# Finding the biaxial strain in the (010) plane at which Si9GeC2 (Cm) reaches a given density

Using r2SCAN in the unnamed code, we search for the biaxial strain in the (010) plane at which the density of Si9GeC2 (Cm) lies within 0.010 g/cm³ of 2.976 g/cm³. Only the settings -3, -1.5, 0, +1.5 and +3 % are open to calculation, so the search proceeds over this list alone.

At 0 %, the starting point, the result is 2.916 g/cm³.

So far the value is too low. Since stretching a crystal usually lowers its density, the next setting should lie on the side that corrects this, and we therefore try −1.5 %, which gives 2.981 g/cm³.

This falls within the tolerance, and with it the search ends after two runs in all.